## Determination of the biaxial strain in the (001) plane that yields a prescribed mean nearest-neighbour distance in Sc4Al2CuAg (P4/mmm)

At which biaxial strain in the (001) plane does the mean nearest-neighbour distance of Sc4Al2CuAg (P4/mmm) come to 2.8641 Å, within 0.0010 Å? This is determined below with LDA in VASP 6.6.1. The settings considered here are restricted to -2, -1, 0, +1 and +2 %.

The first run, at 0 %, yields 2.8489 Å. It is known that stretching a crystal usually moves its atoms apart. With the current value too low, the calculation was therefore repeated at +1 %, which yielded 2.8562 Å. A straight line through the last two runs reaches the target at about +2.1 %. The nearest available setting, +2 %, gives 2.8640 Å. The target is thus reached within the tolerance, and the search was completed after three runs.